# Setting the mean nearest-neighbour distance of CsSrCl3 (P1) by adjusting the share of Cl replaced by I

At which share of Cl replaced by I does CsSrCl3 (P1) attain a mean nearest-neighbour distance of 3.11 Å within 0.02 Å? I address this question with PBE in GPAW. I could only run calculations at 0, 33.3, 66.7 and 100 %, so the answer is restricted to these settings.

At 100 %, the first calculation yields 3.41 Å.

I began at an extreme of the setting range and obtained a value above the target. That left settings on one side only, and I continued with 66.7 %, which yielded 3.20 Å.

Moving on in the same direction to 33.3 %, since the last step fell short, I find 3.11 Å.

This matches the target of 3.11 Å within the tolerance, so I stopped the search after three runs.